Using r2SCAN in VASP, we search for the shear strain between [110] and [001] that brings the mean nearest-neighbour distance of TaAg (P4/nmm) to 2.748 Å, accepting any result within 0.002 Å. The calculations can be done at 0, +1.5, +3 and +4.5 % and at no other settings.

Our first calculation was done at 0 %. It gives 2.794 Å.

The first run already used the setting at the end of the range, and its value came out too high. Only settings on one side remain, so the next run used +1.5 %, which gave 2.779 Å.

Taking a straight line through the last two runs, we expect the target near +4.6 %. The run at +4.5 %, the nearest setting available, gives 2.748 Å.

This result is inside the tolerance, so the search is complete.

All runs mentioned above appear in the table below, in the same order in which they were made.

| strain (%) | mean nearest-neighbour distance (Å) |
|---|---|
| 0 | 2.794 |
| 1.5 | 2.779 |
| 4.5 | 2.748 |